Biaxial strain in the (0001) plane required for a target electronic permittivity in Li2NbBiO6 (R-3)

For Li2NbBiO6 (R-3), runs with PBE in VASP were used to locate the biaxial strain in the (0001) plane that gives an electronic permittivity of 7.028 ± 0.010. Calculations are available only at the following settings: 0, +0.75, +1.5 and +2.25 %.

The search begins at 0 %, where the result is 6.966.

A value that is too low at the outermost setting leaves only one direction open. This was the outcome of the first run, and the search continued with +0.75 %, which gave 7.029.

With this result the target of 7.028 is met within the tolerance, and the search ends.

Between the calculated points, the value of 7.028 itself corresponds to approximately +0.738 %.